Finding the biaxial strain in the (001) plane that gives LaAl2BiO6 (I-42m) a chosen band gap

For LaAl2BiO6 (I-42m), we search for the biaxial strain in the (001) plane that gives a band gap of 2.387 eV within 0.008 eV. The calculations use PBEsol in SIESTA. For the structures, we rely on a prior relaxation with r2SCAN. Calculations are possible at 0, +1.2, +2.4 and +3.6 % and at no intermediate or further settings.

The first run, at +1.2 %, gives 2.462 eV. Since the result is too high and one run does not fix the direction, a second run follows at +3.6 %. It gives 2.361 eV. Between +1.2 % and +3.6 % the result passes the target, so we run at +2.4 % next. This gives 2.401 eV. Since +2.4 % and +3.6 % are adjacent settings whose results lie on either side of 2.387 eV, and neither lies within the tolerance, the search stops here. It reports +2.4 % as the closest, with 2.401 eV, and estimates from a straight line that the target corresponds to about +2.8 %.

For reference, the table below collects every run from the preceding paragraphs in chronological order.

\begin{tabular}{lr}
\hline
strain (\%) & band gap (eV) \\
\hline
1.2 & 2.462 \\
3.6 & 2.361 \\
2.4 & 2.401 \\
\hline
\end{tabular}